This section seeks the biaxial strain in the (001) plane at which FeNi6Pt (Pmm2) attains a volume per atom of 11.339 Å³, to within 0.009 Å³, using PBEsol as implemented in VASP. Calculations are available only at 0, +0.5, +1 and +1.5 %, so the answer can be given only in terms of these settings.

The first setting tried is 0 %, which gives 11.154 Å³. It is established that stretching a crystal usually gives it more volume. As the value found up to this point is too low, the search continued at +0.5 %, where the calculation gave 11.214 Å³. The last two runs, joined by a straight line, suggest that the target lies at about +1.54 %. The next run therefore uses +1.5 %, the nearest setting available, and gives 11.337 Å³. No further calculation is required, as this result already lies within the tolerance.